## Search over the strain along [1-100] under uniaxial stress for a specified basal-plane lattice thermal conductivity at 300 K in HfSiC2 (P3m1)

At what strain along [1-100] under uniaxial stress does the basal-plane lattice thermal conductivity at 300 K of HfSiC2 (P3m1) reach 45.24 W/(m K), to within 0.30 W/(m K)? This is answered with a series of PBEsol calculations in GPAW 26.7.0. Calculations can be carried out only at 0, +1, +2 and +3 %, so any answer is restricted to these settings.

A first calculation at 0 % returns 48.41 W/(m K).

The first run used a setting at the end of the available range, and its result was too high. Only settings on one side therefore remain, and the next to try is +1 %, which gives 47.87 W/(m K).

The last step went the right way but not far enough, so the next run is at +2 %. It gives 45.33 W/(m K).

This meets the target of 45.24 W/(m K) within the tolerance, which concludes the search.

A complete list of the runs, in chronological order, is given below.

| strain (%) | basal-plane lattice thermal conductivity at 300 K (W/(m K)) |
|---|---|
| 0 | 48.41 |
| 1 | 47.87 |
| 2 | 45.33 |